**Crystals of three elements and their band gaps: finding the one we needed**

Here the task was to find, among 14 crystals of three elements, a crystal with a band gap of 3.5 eV (tolerance 0.1 eV). We worked through them one by one with G0W0@PBEsol calculations in VASP. All the crystal structures had been relaxed beforehand with LDA, and those were the structures the calculations used.

The mean atomic mass of every candidate was already known and was listed as follows.

| candidate | mean atomic mass (u) |
|---|---|
| Si2Ge3Sn (Imm2) | 65.46 |
| YTaO4 (P-4m2) | 55.64 |
| ZrGeO4 (Pmmn) | 37.98 |
| Al3Sb2As (Imm2) | 66.56 |
| SrTiO3 (cubic perovskite) | 36.70 |
| TaVO5 (Pm) | 44.56 |
| GaInN2 (P-4m2) | 53.14 |
| NaBiO3 (R3c) | 55.99 |
| AlGa2N3 (P3m1) | 34.74 |
| GaCuO2 (P6_3/mmc) | 41.32 |
| CsPbBr3 (cubic perovskite) | 115.96 |
| GaAlSb2 (P-4m2) | 85.06 |
| HfGeO4 (Cmmm) | 52.52 |
| NbIrS (Pmn2_1) | 105.73 |

For crystals of three elements, earlier results suggested that when the mean atomic mass was higher, the band gap was mostly smaller. That steered the choice.

Our first calculation was for Al3Sb2As and gave a band gap of 1.6 eV. It was too low, so we went for a crystal with a lower mean atomic mass. That was AlGa2N3, at 34.74 u, and it came out at 3.8 eV. Going by a straight line through the two latest results, we wanted a mean atomic mass near 39.08 u. That pointed to ZrGeO4, with 37.98 u, which gave 2.7 eV. With the result below the target, we chose SrTiO3, which had a lower mean atomic mass at 36.70 u, and got 3.5 eV. That result met the target, and we were done after four runs.